**Searching crystals of two elements for a wanted effective electron mass**

The question is which of 11 crystals of two elements has an effective electron mass of 0.296 mₑ, within 0.009 mₑ. The effective electron mass is calculated for one candidate at a time with PBE in Elk. Structural relaxation was done beforehand with PBEsol.

The band gap of each candidate is known from earlier calculations and is listed below.

```
candidate,structure,band gap (eV)
BN,zinc blende,4.5
AlP,zinc blende,1.6
ZrSe2,P4_2/nmc,0.4
Li2Te,antifluorite,2.5
MgTe,zinc blende,2.5
MgS,rock salt,2.8
ZrO2,fluorite,3.4
Li2Se,antifluorite,3.0
AlSb,zinc blende,1.2
K2Te,antifluorite,2.3
MgO,rock salt,4.7
```

For crystals of two elements, those whose band gap is larger have mostly had an effective electron mass that is larger as well, according to earlier results. That guides which candidate comes next.

1. The first candidate is Li2Te, and its effective electron mass comes out as 0.354 mₑ.
2. Above target. The next choice is K2Te, with a smaller band gap of 2.3 eV, giving 0.301 mₑ.

The search is complete after two runs, since this crystal is the one that was looked for.